At which strain along [010] under uniaxial stress does the mean nearest-neighbour distance of YSc2N3 (Cmcm) come to 2.1527 Å, within 0.0006 Å? Calculations with r2SCAN, run in the unnamed code, are used to find out. The settings open to calculation are limited to -2.25, -1.5, -0.75 and 0 %.

At 0 %, the first calculation gives 2.1576 Å. At this stage the result is too high. It is known that stretching a crystal usually moves its atoms apart, so the search moved to −1.5 %, which gave 2.1517 Å. Since the target falls between the values at −1.5 % and 0 %, −0.75 % is tried next. It gives 2.1545 Å. No available setting reaches 2.1527 Å within the tolerance. The adjacent settings −1.5 % and −0.75 % give results on either side of it. Setting −1.5 % is the closer, with 2.1517 Å, and a linear estimate between the two gives about −1.23 %.